**Candidate search for a specified estimated Vickers hardness among crystals of space group P3m1**

Calculations with MACE-MPA-0+D3(BJ) in MACE 0.3.16 were run on one candidate at a time to find which of 9 crystals of space group P3m1 had an estimated Vickers hardness of 7.23 GPa, within 0.10 GPa. For each candidate, bulk modulus was available from earlier calculations and is shown here.

```json
[
  {"candidate": "GaAlSb2", "bulk modulus (GPa)": 57.59},
  {"candidate": "Ga5InAs6", "bulk modulus (GPa)": 69.03},
  {"candidate": "GaIn5N6", "bulk modulus (GPa)": 125.15},
  {"candidate": "GaAlN2", "bulk modulus (GPa)": 178.50},
  {"candidate": "GaBP2", "bulk modulus (GPa)": 107.36},
  {"candidate": "Al2PN", "bulk modulus (GPa)": 123.77},
  {"candidate": "GaAlAs2", "bulk modulus (GPa)": 82.37},
  {"candidate": "Al6SbAs5", "bulk modulus (GPa)": 84.18},
  {"candidate": "GaAlP2", "bulk modulus (GPa)": 93.27}
]
```

The choice was guided by earlier results for crystals of space group P3m1: in most of them, a higher bulk modulus came with a higher estimated Vickers hardness.

1. Starting with GaAlN2, the result was 16.13 GPa.
2. To bring the value down toward the target, GaAlP2 was taken next for its lower bulk modulus of 93.27 GPa. The result was 6.49 GPa.
3. A straight line through the last two results put the target at a bulk modulus of about 99.81 GPa. Of the remaining candidates, GaBP2 came nearest, with 107.36 GPa, and it gave 7.28 GPa.

This crystal met the tolerance, and the search ended with it. In total, three runs were made.